The question is at which biaxial strain in the (100) plane the minimum direct gap of WMoTe2S2 (Cm) reaches 0.985 eV, within 0.006 eV. I answered it with calculations using rev-vdW-DF2 in Quantum ESPRESSO. Runs were only possible at -0.75, 0, +0.75 and +1.5 %, so the answer is limited to those points.

The first run, at +0.75 %, gives 1.034 eV.
That is too high, and one run doesn't show which way to go, so the second run is at -0.75 %. It gives 1.101 eV.
From a linear estimate through the last two runs, the target should be near +1.85 %. The closest available setting, +1.5 %, gives 0.982 eV.
That is within tolerance of the target, so the search stops here.

All runs in one place, in the order they were done:

```
strain (%)  minimum direct gap (eV)
0.75                          1.034
-0.75                         1.101
1.5                           0.982
```